I sought the biaxial strain in the (11-20) plane at which the mean nearest-neighbour distance of MgB2 (P6/mmm) comes to 1.9761 Å with a tolerance of 0.0020 Å, running PBE calculations in VASP 6.6.1 at several settings. The available data are limited to the settings -2.4, -1.6, -0.8 and 0 %.

The run at 0 %, with which I began, gives 2.0167 Å. The value so far is too high. Since stretching a crystal usually moves its atoms apart, I move to -0.8 %, which gives 2.0037 Å.

A linear estimate from the last two results places the target near -2.50 %. I therefore ran at -2.4 %, the closest setting available, which gives 1.9759 Å. The result falls within the tolerance, and three runs were enough to reach it.